Calculations with PBE in VASP were used to find the thickness of a film with (001) faces at which FeNi2 (I4/mmm) attains a net spin moment per atom of 1.293 μB, within 0.004 μB. Results can be obtained at 5.3, 10.6, 15.9 and 21.2 Å, and at no other settings.

The calculation at 10.6 Å, the first of the series, gave 1.318 μB.

As the value was too high and the direction of change was not yet known, a second run was made at 21.2 Å. It gave 1.291 μB.

This lies within the tolerance, and the search was ended after two runs.